Which biaxial strain in the (111) plane gives SrSnO3 (cubic perovskite) a mean nearest-neighbour distance of 2.235 Å, within 0.002 Å? Each run is a CHGNet 0.3.0 calculation in the chgnet package. Calculations can be done at -1.5, 0, +1.5 and +3 % only.

Run 1 at 0 % yields 2.228 Å.

Current value: too low. It is known that stretching a crystal usually moves its atoms apart. This points to +1.5 % as the next setting, and it gives 2.234 Å. That is near enough to 2.235 Å, so the search ends after two runs.